The runs below search for the pressure that gives BiFeO3 (R3m) a net spin moment per atom of 0.531 μB, allowing 0.001 μB either way. They were done with PBEsol in GPAW 26.7.0. The data set contains runs for 0, 4, 8, 12 and 16 GPa, and for no other settings.

At 0 GPa, the first calculation gives 0.607 μB. The first run used a setting at one end of the available range, and its value came out too high. Only settings on one side of it remain, so the next run uses 4 GPa. It gives 0.530 μB. This is within the tolerance, and the search ends after two runs.